Task: among 16 crystals that contain iron, find one with a net spin moment per atom of 0.417 μB ± 0.070 μB. Candidates are calculated one by one with vdW-DF-cx in SIESTA. Relaxation of the structures had been done with PBEsol in advance.

For reference, the density of states near the Fermi level of each candidate, known from previous calculations, is tabulated here.

```
candidate    structure  DOS within 0.2 eV of the Fermi level (states/eV per atom)
FeNiPdPt           R3m                                                      0.986
Sr2FePbO6         I4/m                                                      0.255
Fe5CoNi2          Cmm2                                                      1.045
Fe6PdPt         P4/mmm                                                      1.119
Fe2Co2Ni          I4mm                                                      1.266
Fe6AgPt         P4/mmm                                                      1.042
FeCoNiPd          Pmm2                                                      1.035
Fe2NiPt2          I4mm                                                      0.922
FePt         CsCl type                                                      1.405
Mn2FeNi3          Pmmm                                                      1.246
SrCaFeBiO6       F-43m                                                      0.262
GaFe2Sb         Pmn2_1                                                      0.633
Mn2Fe2Ni          I4mm                                                      1.546
Fe2NiPt           R-3m                                                      0.883
Fe2Ni3PdPt2       Pmm2                                                      0.844
FeMoB            P-62m                                                      0.555
```

Previous results show that, for crystals that contain iron, the densities of states near the Fermi level and net spin moments per atom mostly rise together: a higher density of states near the Fermi level goes with a larger net spin moment per atom. The choice was made accordingly. Fe5CoNi2 is calculated first: 1.828 μB. Too high. Next is Sr2FePbO6, whose density of states near the Fermi level is lower (0.255 states/eV per atom). Result: 0.315 μB. Linear estimate: density of states near the Fermi level about 0.308 states/eV per atom. The closest remaining candidate is SrCaFeBiO6, at 0.262 states/eV per atom. Result: 0.289 μB. Contrary to expectation, SrCaFeBiO6 lies further from the target. So the density of states near the Fermi level alone does not decide the outcome, and the search goes on. Since the result is too low, FeMoB follows, its density of states near the Fermi level being higher at 0.555 states/eV per atom. It gives 0.407 μB. With this result the search ends, since this crystal is the one being looked for.